Picking a crystal by its bulk modulus among crystals that contain nitrogen

So we have 12 crystals that contain nitrogen to pick from. Target bulk modulus: 113 GPa, tolerance 9 GPa. Calculations are r2SCAN in VASP, one crystal at a time. First, the volume per atom of each candidate. These come from earlier calculations.

\begin{tabular}{lrr}
\hline
candidate & structure & volume per atom (Å³) \\
\hline
YSc2InN4 & P2/m & 12.582 \\
CsYCdN2 & P-4m2 & 24.814 \\
Ta6CN2 & P312 & 13.465 \\
InB3N4 & P-43m & 8.070 \\
CuPN2 & I-42d & 9.538 \\
ScGa2N3 & P3m1 & 12.463 \\
Y2PN & P4/mmm & 19.026 \\
GaB3N4 & P-43m & 7.181 \\
In3As2N & I-4m2 & 23.494 \\
AlIn2N3 & P-3m1 & 11.184 \\
Sc5InN6 & P4/mmm & 11.689 \\
AlGaPN & Pmm2 & 15.120 \\
\hline
\end{tabular}

For crystals that contain nitrogen, a larger volume per atom mostly goes with a lower bulk modulus. That is what earlier results show. So it guides our choice.

1. First candidate: Sc5InN6. Result: 202 GPa.
2. The value is too high, so we move to a larger volume per atom. We take Y2PN (19.026 Å³) and get 111 GPa.

That is close enough to 113 GPa. We are done after two runs.